Which of 14 crystals that contain vanadium has a band gap of 2.44 eV, within 0.10 eV? The band gap is calculated with HSE06 in VASP, one candidate at a time. Geometries: taken from a prior relaxation with PBEsol. Each candidate's mean atomic mass, known beforehand, is listed below.

```
candidate         structure  mean atomic mass (u)
SrVO3      cubic perovskite                  37.3
Li7VO6                   R3                  14.0
CsVSb                P4/nmm                 101.9
Na2VBiO6                 R3                  40.2
V3Ga3N8                  Pm                  33.9
Li2VBiO6                 R3                  37.0
TaVO5                P2_1/m                  44.6
NaV4SbO12               P-1                  30.0
NaLiVBiO6                R3                  38.6
KVF3       cubic perovskite                  29.4
TaVO5                Pmc2_1                  44.6
V2O5                    P-1                  26.0
ZrHfVSe6               P3m1                  88.3
VPb2BiO6             P4/mmm                  77.0
```

Earlier results for crystals that contain vanadium show that those with a higher mean atomic mass mostly have a smaller band gap. Used this to choose the next candidate. Run 1: Li7VO6, with a band gap of 3.17 eV. Too high, so next a crystal with a higher mean atomic mass: KVF3 (mean atomic mass 29.4 u), which gives 3.06 eV. Since the last result is too high, tried NaLiVBiO6 (a higher mean atomic mass, 38.6 u) and got 2.34 eV. This crystal meets the target of 2.44 eV. Search ended after three runs.